Question: which of 11 crystals that contain phosphorus has a band gap of 1.39 eV, within 0.06 eV? Method: PBEsol in GPAW 26.7.0, one candidate per run. LDA was used for the preceding structure relaxation.

For all candidates, the mean atomic mass is known in advance. It is listed here.

```
candidate   structure  mean atomic mass (u)
In2AsP          P-4m2                  83.9
NbP            I4_1md                  61.9
NaGe3P3        Pmc2_1                  47.7
InCuPI            R3m                  84.1
MoP           WC type                  63.5
GaAlP2          P-4m2                  39.7
MgVPO6             Cm                  22.5
Mn2P2O7          C2/m                  25.8
Al3Ga3As5P       P3m1                  58.0
Ga4AsP3          Pmm2                  55.8
Al3Sb3As5P       P3m1                  71.0
```

For crystals that contain phosphorus, the band gap mostly falls as the mean atomic mass rises. Earlier results show this. The choice of the next candidate follows it. The first run is for Al3Sb3As5P. Its band gap is 0.00 eV. Too low. Mn2P2O7 is chosen next for its lower mean atomic mass of 25.8 u. The result is 1.47 eV. Too high. NaGe3P3 is chosen next for its higher mean atomic mass of 47.7 u. The result is 0.93 eV. This is too low. A crystal with a lower mean atomic mass is next: GaAlP2, with 39.7 u. It gives 1.38 eV. The search ends with this crystal, after four runs. Its result is within the tolerance.